A search for shear modulus among crystals of three elements

Which of 13 crystals of three elements has a shear modulus of 54 GPa, within 2 GPa? The shear modulus is calculated with LDA in SIESTA 5.4.2, one candidate at a time. For every candidate, earlier calculations provide the mean nearest-neighbour distance, listed below.

```
candidate,mean nearest-neighbour distance (Å)
LiGa2Ni (Heusler),2.50
ReTeS (R3m),2.49
Pb2TeSe (P4/mmm),3.13
HgCdSe2 (P4/mmm),2.81
ZrTiSe4 (P-3m1),2.60
GaInSb2 (P4/mmm),2.93
TiMoS4 (P-6m2),2.40
CaMgSe2 (P4/mmm),2.82
ZnSnAs2 (P-4m2),2.49
NbNiSi (half-Heusler),2.42
Sn3Te2Se (P-3m1),3.07
MgSiN2 (P3m1),1.78
HfTi3N4 (Pm-3m),2.14
```

For crystals of three elements, earlier data suggest the mean nearest-neighbour distance and the shear modulus mostly move in opposite directions: a larger mean nearest-neighbour distance usually means a lower shear modulus. This steers the search.

Candidate one is Sn3Te2Se, and it gives 33 GPa. The result is below the target. Moving to a smaller mean nearest-neighbour distance, we try GaInSb2 (2.93 Å), which gives 18 GPa. Here the rule of thumb fails: GaInSb2 lands further from the target. Mean nearest-neighbour distance is clearly only part of the picture. The search continues. Since the value falls short, we turn to ZrTiSe4, with a smaller mean nearest-neighbour distance of 2.60 Å. The result is 31 GPa. Using a linear estimate, a mean nearest-neighbour distance of about 2.02 Å should hit the target. The best match left is HfTi3N4, with 2.14 Å, and its result is 199 GPa. A linear estimate from the last two results points to a mean nearest-neighbour distance of about 2.54 Å. The closest remaining candidate is LiGa2Ni (2.50 Å), which gives 54 GPa. This crystal meets the target, so the search is done.